**Finding a crystal with a set formation energy among crystals that contain selenium**

The question is which of 13 crystals that contain selenium has a formation energy of -0.85 eV/atom, within 0.04 eV/atom. The formation energy is calculated with LDA in CP2K, one candidate at a time. The following table gives each candidate with its mean atomic mass, known beforehand.

\begin{tabular}{lr}
\hline
candidate & mean atomic mass (u) \\
\hline
Cd4HgSe5 (P3m1) & 104.5 \\
Mg2Zn3Se5 (R3m) & 64.0 \\
MgSe (wurtzite) & 51.6 \\
GeBiSbSe4 (R3m) & 102.8 \\
CdSe2 (Pa-3) & 90.1 \\
ScCoTeSe (P3m1) & 77.6 \\
Al2Te2Se (R-3m) & 77.6 \\
Cs2CdSe2O6 (R-3m) & 57.5 \\
Mg4Bi2Se (P4/mmm) & 84.9 \\
SnBiSbSe4 (I-4m2) & 109.3 \\
Sb4Te3Se3 (C2/m) & 110.7 \\
Cd3SeS2 (I4/mmm) & 80.1 \\
VTeSe (P-6m2) & 85.8 \\
\hline
\end{tabular}

For crystals that contain selenium, earlier results link the mean atomic mass to the formation energy. A higher mean atomic mass mostly means a higher formation energy. Candidates are chosen accordingly.

Run 1: Mg4Bi2Se. Result: -0.25 eV/atom. Too high. The next pick is Cs2CdSe2O6, whose mean atomic mass is lower, at 57.5 u. It gives -1.40 eV/atom. Linear estimate: mean atomic mass of about 70.6 u. Nearest remaining candidate: Mg2Zn3Se5, at 64.0 u. Result: -0.86 eV/atom. This is the crystal looked for. The search concludes.